At which strain along [001] under uniaxial stress does the mean nearest-neighbour distance of Co9S8 (Fm-3m) reach 2.0930 Å, to within 0.0009 Å? Calculations with LDA in CP2K 2026.2 can answer that. The calculations can only be run at a fixed set of settings: -3, -2, -1 and 0 %.

The first run, at 0 %, gives 2.0998 Å. It is well established that stretching a crystal usually moves its atoms apart. Given that the current value is too high, −1 % is the natural next choice, and it yields 2.0949 Å. That was a move in the right direction, only too short. A run further on, at −2 %, yields 2.0903 Å. Here the search comes up empty. Results for the neighbouring settings −2 % and −1 % enclose the target of 2.0930 Å, but both miss the tolerance. Closest is −1 %, at 2.0949 Å, and a straight line between the two results meets the target near −1.4 %.

The table below lists every run described above, in the order in which it was made.

```
strain (%)  mean nearest-neighbour distance (Å)
0                                        2.0998
−1                                       2.0949
−2                                       2.0903
```